Finding the share of Si replaced by Ge that gives Si2Sn (C2/m) a chosen lattice parameter b

We want to know the share of Si replaced by Ge at which Si2Sn (C2/m) has a lattice parameter b of 4.1199 Å, to within 0.0060 Å. The runs below were done with r2SCAN in the unnamed plane-wave code. Results can be looked up for the settings 0, 25, 50, 75 and 100 %, but not for any intermediate setting.

Starting at 0 %, we obtain 4.1027 Å. The first run was made at an extreme setting, and the result was below the target. Only one side of the range is left to try. With 25 % the value is 4.1227 Å. With this result the target of 4.1199 Å is met, and the search ends. For an exact value of 4.1199 Å, interpolation between the runs gives about 21.5 %.